Question: which of 10 crystals of three elements has a density of 3.1 g/cm³, within 0.2 g/cm³? Density was calculated one candidate at a time with LDA in ABINIT. Known beforehand for each candidate is its mean atomic mass:

```
candidate,structure,mean atomic mass (u)
BPO4,P3_121,17.6
LiGaC,half-Heusler,29.6
ZrAlPd2,Heusler,82.8
Ta2PbO6,P-31m,73.9
Mg3PbB,Pm-3m,58.2
ZrSiO4,I4_1/a,30.6
CuPdSb2,P-3m1,103.4
CsBr2F,P4/mmm,77.9
HfSiO4,F-43m,45.1
HfZnAu2,Heusler,159.5
```

In crystals of three elements, the mean atomic mass and density have mostly moved together in earlier results: a higher mean atomic mass, a higher density. That is used to pick the next candidate. ZrSiO4 first: 5.3 g/cm³. Too high. Moving to a lower mean atomic mass, I ran BPO4 (mean atomic mass 17.6 u) and got 3.2 g/cm³. This crystal meets the target within the tolerance. Total: two runs.